At what share of Si replaced by Sb would the distance to the site's neighbours of TiSi (Pnma) reach 2.694 Å, within 0.004 Å? Calculations with SevenNet-l3i5 in SevenNet were used to find out. Only a fixed set of settings was available for the simulations: 0, 6.25, 12.5 and 25 %.

The initial run was made at 25 % and gave 2.748 Å. An extreme setting opened the search and produced a value above the target. The next step therefore went the only way left, to 12.5 %, where the result was 2.704 Å. The change was in the right direction but too small, so 6.25 % was tried next and gave 2.694 Å. That settled it. The result lay within the tolerance, and three runs had been enough.